The question addressed here is at which biaxial strain in the (001) plane the density of states near the Fermi level of CaPd2As2 (I4/mmm) reaches 0.50 states/eV per atom, within 0.01 states/eV per atom, and calculations with Elk 10.4.9 at the LDA level are used to answer it. The structures had been optimised beforehand with r2SCAN, a different method from that of the present calculations. Only the settings -4.5, -3, -1.5 and 0 % are accessible to the calculations, which restricts the comparison to these points.

The opening run is made at 0 % and returns 0.39 states/eV per atom.

A value that is too low at the very end of the range leaves only the settings on one side to be tried, and the search accordingly moved to -3 %, where the result was 0.44 states/eV per atom.

The last step did not go far enough, so the search advances to -4.5 %, obtaining 0.50 states/eV per atom.

The result is therefore close enough to the target, and the search concluded after three runs.

All of the runs mentioned in this section appear in the table below, listed in the order they were performed.

<table>
<tr><th>strain (%)</th><th>DOS within 0.2 eV of the Fermi level (states/eV per atom)</th></tr>
<tr><td>0</td><td>0.39</td></tr>
<tr><td>-3</td><td>0.44</td></tr>
<tr><td>-4.5</td><td>0.50</td></tr>
</table>